## Finding the biaxial strain in the (110) plane that gives TaRu (P4/mmm) the wanted volume per atom

Goal: find the biaxial strain in the (110) plane at which the volume per atom of TaRu (P4/mmm) is 15.35 Å³, give or take 0.02 Å³. The calculations are done with PBEsol in Quantum ESPRESSO. The available settings are -1, 0, +1 and +2 %, and no others can be run.

Our first run is at 0 %, with a result of 15.46 Å³. Given that stretching a crystal usually gives it more volume, and with the last value too high, the search moves on to −1 %. That run gives 15.35 Å³. With that, the result is inside the tolerance and no further runs are needed.